The question for WSeS (P3m1) is at which biaxial strain in the (0001) plane its minimum direct gap reaches 1.435 eV, within 0.020 eV. We answer it with HSE06@PBE calculations in GPAW 26.7.0. Before these calculations, the structures were relaxed with a different method, PBE+D3(BJ). The calculations can only be run at the following settings: 0, +0.8, +1.6 and +2.4 %.

A first calculation at 0 % yields 1.776 eV. Since the first run, made at the end of the range, gave a value that was too high, every setting that could lower it lies on the same side. We take +1.6 % next and find 1.532 eV. From a straight line through the two latest points, the target should lie near +2.24 %. The closest setting available, +2.4 %, yields 1.422 eV. With this value inside the tolerance, the search is complete after three runs.